Finding the thickness of a film with (110) faces at which Cs2WCl6 (Fm-3m) attains a target density of states near the Fermi level

Calculations with VASP at the r2SCAN level were used to find the thickness of a film with (110) faces for which the density of states near the Fermi level of Cs2WCl6 (Fm-3m) lies within 0.010 states/eV per atom of 1.594 states/eV per atom. Only a fixed set of settings could be run, namely 3.6, 7.2, 10.7 and 14.3 Å.

The first run, at 3.6 Å, gave 1.741 states/eV per atom.

At the extreme setting used first, the result came out too high. This left settings on one side only, and the following run, at 7.2 Å, gave 1.598 states/eV per atom.

This is within the tolerance, so the search ended there after two runs.